Among 9 crystals that contain boron, one with a minimum direct gap of 2.9 eV, within 0.1 eV, was searched for by calculating candidates one by one with G0W0@PBE in VASP 6.6.1. For the geometries, we relied on an earlier relaxation with PBE.

Already known for all candidates, the mean atomic mass is shown below.

```
candidate  structure  mean atomic mass (u)
BC2N          P222_1                 12.21
Ga3BAs4        P-43m                 64.96
BSb         wurtzite                 66.28
BAs         wurtzite                 42.87
BN          wurtzite                 12.41
GaIn2BN4          Cm                 45.78
B2TeS2        I4_1md                 42.67
AlBAs2         P-4m2                 46.91
BP          wurtzite                 20.89
```

In earlier results for crystals that contain boron, those with a higher mean atomic mass were mostly found to have a smaller minimum direct gap, and the candidates were selected accordingly.

For Ga3BAs4, the first candidate, the calculated minimum direct gap is 1.2 eV.

Next, AlBAs2 was chosen for its lower mean atomic mass of 46.91 u, since the previous value was too low. It yields 1.4 eV.

Being too low, the value calls for a lower mean atomic mass. For B2TeS2, with 42.67 u, the result is 2.8 eV.

Since its value matches the target of 2.9 eV within the tolerance, this crystal is the one that was looked for.